Target for Fe2CoNi (Pmmm): a density of 8.253 g/cm³, within 0.020 g/cm³. I vary the biaxial strain in the (100) plane and calculate each setting with EAM in LAMMPS. My calculations are restricted to 0, +1, +2 and +3 %, so the answer has to come from those runs.

I start at 0 %, which gives 8.374 g/cm³. The value so far is too high. Since stretching a crystal usually lowers its density, I moved to +2 %, which gives 8.142 g/cm³. The linear estimate from the last two runs is about +1.0 %. Nearest setting available: +1 %. Result: 8.258 g/cm³. That is inside the tolerance, and I need no further runs.